We calculate the formation energy of 13 crystals that contain magnesium with SevenNet-l3i5+D3(BJ) in SevenNet 0.13.0, one candidate at a time, until one comes within 0.1000 eV/atom of −0.4950 eV/atom.

For every candidate the mean atomic mass is known in advance, as shown here.

| candidate | structure | mean atomic mass (u) |
|---|---|---|
| MgSiO3 | Ibam | 20.1 |
| CaMg4O5 | Immm | 21.7 |
| Li2MgNb2O7 | I4/mmm | 28.0 |
| MgZnHgTe3 | C222_1 | 112.2 |
| Mg2AsI | R3m | 62.6 |
| Mg2CdHg2S5 | I-4m2 | 72.2 |
| MgZn2Hg2Te3S2 | Pm | 100.3 |
| MgTiO3 | C2/m | 24.0 |
| MgSn5O6 | Cm | 59.5 |
| Mg2PCl | R3m | 28.8 |
| Mg3ZnO4 | R-3m | 25.3 |
| MgZnO2 | Cm | 30.4 |
| MgSc2HfO6 | Imm2 | 38.9 |

In earlier results for crystals that contain magnesium, the formation energy was mostly higher where the mean atomic mass was higher. We use that to pick the next candidate.

First up is MgSiO3. The calculation gives a formation energy of −2.8013 eV/atom.

We need to go up, so we try MgZn2Hg2Te3S2, whose mean atomic mass of 100.3 u is higher. The calculation gives −0.4256 eV/atom.

This crystal meets the target within the tolerance. The search took two runs in total.